We want the pressure at which InP (zinc blende) has a density of 4.855 g/cm³. A tolerance of 0.009 g/cm³ is allowed. The runs use Vashishta in LAMMPS. The setting is limited to a fixed set. It can take 0, 1, 2 and 3 GPa, and nothing in between.

First run: 0 GPa. Result: 4.792 g/cm³.

The current result is too low. We know that pressure raises the density. So we move to 1 GPa. The result there is 4.856 g/cm³. That is close enough to 4.855 g/cm³. We stop here.